Below, the share of Hg replaced by Ag is varied for ScZrHg6 (P-6m2) until its shear modulus lies within 0.50 GPa of 23.69 GPa. The calculations were done in MACE with MACE-MPA-0. Keep in mind that runs exist for 16.7, 50, 83.3 and 100 % only.

A first calculation at 16.7 % yields 22.07 GPa. The first run was made at an extreme setting, and the result was below the target. Only one side of the range is left to try. With 83.3 % the value is 29.62 GPa. The target lies between the results at 16.7 % and 83.3 %, so the next run is at 50 %, between the two. It gives 23.99 GPa. Since this is within the tolerance, the search is complete.